A hunt through crystals of three elements for a given minimum direct gap

We look among 8 crystals of three elements for a minimum direct gap of 0.8 eV, within 0.1 eV. The minimum direct gap is computed for a single candidate at a time, using TPSS in VASP. A separate method, PBEsol, was used earlier to relax the crystal structures.

We already know the mean atomic mass of all candidates. Here it is.

```
candidate,structure,mean atomic mass (u)
Mg2Cd3O5,I-4m2,46.58
Al4Bi2O9,Pbam,44.66
Si4GeC5,P3m1,24.50
HfSi5N8,I-4,30.78
KSnAs,P6_3mc,77.58
Al3Ga2P5,Imm2,37.53
LaAlO3,Imma,42.78
LuNbO4,P-4m2,55.31
```

A rule of thumb guides the next pick. In earlier results for crystals of three elements, those with a higher mean atomic mass mostly have a smaller minimum direct gap.

First up is Si4GeC5, with a minimum direct gap of 2.7 eV.

Too high. LuNbO4 has a higher mean atomic mass, namely 55.31 u, so it comes next. It gives 2.1 eV.

That is too high. So the next crystal should have a higher mean atomic mass. We pick KSnAs, with 77.58 u. It gives 0.6 eV.

The search ends here without a match. Going by the results so far and the rule behind the search, the wanted crystal should have a mean atomic mass between 55.31 u and 77.58 u. None of the untried candidates falls in that range. The closest result came from KSnAs, at 0.6 eV.